## The maximum zone-centre phonon frequency without LO shift of crystals that contain chromium and a search for a target value

Which of 11 crystals that contain chromium has a maximum zone-centre phonon frequency without LO shift of 154.13 cm⁻¹, within 10.00 cm⁻¹? I calculate the maximum zone-centre phonon frequency without LO shift with PET-OMat-S in UPET, one candidate at a time. The mean atomic mass of each candidate is already known and is listed below.

```
candidate          mean atomic mass (u)
VCrCl2F6 (Fm-3m)                  28.78
Cr3In2Fe3 (P-6m2)                 69.15
MnCrCd2Pt2 (R3m)                 120.32
ZrHfCr3N5 (Imm2)                  49.57
LaSmCrGa6 (F-43m)                 84.40
Cr2CoPd (P4/mmm)                  67.34
Cs4CrPtF12 (R-3m)                 55.93
NbCr2AlS6 (R3)                    41.62
CrCuAsCl (R3m)                    56.48
Ta3VCrC5 (R3m)                    70.58
CrFe3Si4 (R3)                     41.48
```

For crystals that contain chromium, earlier results suggest that the maximum zone-centre phonon frequency without LO shift is mostly lower where the mean atomic mass is higher. I let this guide the search.

1. For NbCr2AlS6, the first crystal I calculate, the result is 366.70 cm⁻¹.
2. The result lies above the target. Next I take Ta3VCrC5, with a higher mean atomic mass of 70.58 u, and obtain 654.73 cm⁻¹.
3. For Ta3VCrC5 the result went against the rule of thumb and away from the target. This tells me that more than the mean atomic mass matters, and I go on with the search. Since the value is too high, I choose a crystal with a higher mean atomic mass, namely MnCrCd2Pt2 at 120.32 u. Its result is 154.11 cm⁻¹.

This candidate is the one I wanted, found after three runs.